Searching crystals that contain strontium for a target minimum direct gap

The aim is to find, among 13 crystals that contain strontium, one with a minimum direct gap of 3.4 eV to within 0.2 eV. Each candidate was calculated in turn with PBE in GPAW. From earlier calculations, the candidates have the following formation energies:

| candidate | formation energy (eV/atom) |
|---|---|
| SrSnO3 (P3m1) | -1.8747 |
| BaSrCl2F2 (R-3m) | -3.0323 |
| SrPbF4 (R-3m) | -3.1364 |
| Sr3PbF8 (Cmmm) | -3.5272 |
| SrSnSe3 (Pnma) | -0.9354 |
| Sr3HfSn2O9 (P4/mmm) | -2.5466 |
| Na5SrCaP3 (I-4m2) | -0.5540 |
| SrNbAsO6 (P312) | -2.2513 |
| SrMgBr4 (R-3m) | -1.7270 |
| SrMgCl4 (R-3m) | -2.0434 |
| SrZr2SnO6 (Amm2) | -2.8526 |
| Sr2TaInN4 (C2/m) | -0.5994 |
| SrZr2SnO6 (P4/mmm) | -2.7944 |

The choice is guided by earlier results for crystals that contain strontium: in these, a higher formation energy usually comes with a smaller minimum direct gap.

We began with SrZr2SnO6 (P4/mmm), which gives 2.8 eV. That is too low, so next is a crystal with a lower formation energy: SrPbF4, at -3.1364 eV/atom. It gives 4.9 eV. The last two results, taken on a straight line, point to a formation energy near -2.8921 eV/atom. Next is SrZr2SnO6 (Amm2), closest at -2.8526 eV/atom. It gives 3.4 eV. This crystal matches the target of 3.4 eV, and the search stops.